### Crystals that contain germanium: picking one by its minimum direct gap

We have 13 crystals that contain germanium and want one whose minimum direct gap is 0.46 eV, give or take 0.10 eV. We calculate the minimum direct gap for one candidate after another with r2SCAN in VASP. We know the volume per atom of every candidate from earlier calculations. The table shows them.

| candidate | structure | volume per atom (Å³) |
|---|---|---|
| HfGeSn2P4 | Cm | 26.31 |
| CaGaGeH | P3m1 | 17.49 |
| Cd2Ag4GeSnS8 | Pm | 23.76 |
| GeSe2 | P3_121 | 27.35 |
| Si2Ge | Imm2 | 20.89 |
| Si5Ge6Sn | P-4m2 | 22.50 |
| Cs2GeF6 | Fm-3m | 19.96 |
| SiGe2 | Pm | 21.79 |
| HfGeO4 | I-4m2 | 12.21 |
| MgCdGe2O4 | Pm | 14.21 |
| Li2ZnGeSe2S2 | Fmm2 | 21.28 |
| Ge2SnTe2Se | P3m1 | 28.18 |
| GeSn2Te2Se | P3m1 | 29.64 |

Among crystals that contain germanium, a larger volume per atom mostly goes with a smaller minimum direct gap, judging by earlier results. That guides our choice here. The first candidate is GeSe2, which gives 1.56 eV. That is too high, so we pick a crystal with a larger volume per atom: GeSn2Te2Se, at 29.64 Å³, which gives 0.51 eV. This crystal meets 0.46 eV, and we need to look no further.